**Screening films with (11-20) faces by surface energy**

Goal: a surface energy of 2.78 J/m², within 0.02 J/m², among 12 films with (11-20) faces. Candidates are calculated singly with EAM in LAMMPS 22 Jul 2025. From earlier calculations, the candidates have the following mean nearest-neighbour distances:

```
candidate        crystal structure   film  mean nearest-neighbour distance (Å)
AlCoCu(11-20)                 P3m1  5.3 Å                               2.5021
MgZr(11-20)                   R-3m  9.1 Å                               2.9940
AlCuAg2(11-20)                P3m1  7.1 Å                               2.6628
Ti(11-20)                   P6/mmm  9.1 Å                               2.7251
Cu4Ag3Pt(11-20)                R3m  6.8 Å                               2.5825
Al3Cu(11-20)                  R-3m  4.3 Å                               2.5808
AuPd(11-20)                   R-3m  7.2 Å                               2.7009
Al2Cu(11-20)             CdI2 type  5.7 Å                               2.5226
AlCu(11-20)                WC type  5.6 Å                               2.5838
TiAlCu(11-20)                 P3m1  5.6 Å                               2.6285
CuAg(11-20)                   R-3m  4.1 Å                               2.6164
NiCu(11-20)                   R-3m  6.3 Å                               2.4839
```

Earlier results for films with (11-20) faces show that those with a larger mean nearest-neighbour distance mostly have a lower surface energy. This guides the choice of the next candidate. The calculation for AlCu(11-20), the first candidate, gives 1.45 J/m². This is too low, so the next candidate has a smaller mean nearest-neighbour distance: NiCu(11-20), at 2.4839 Å. It gives 2.79 J/m². Its value matches the target of 2.78 J/m² within the tolerance, so this is the crystal we were looking for.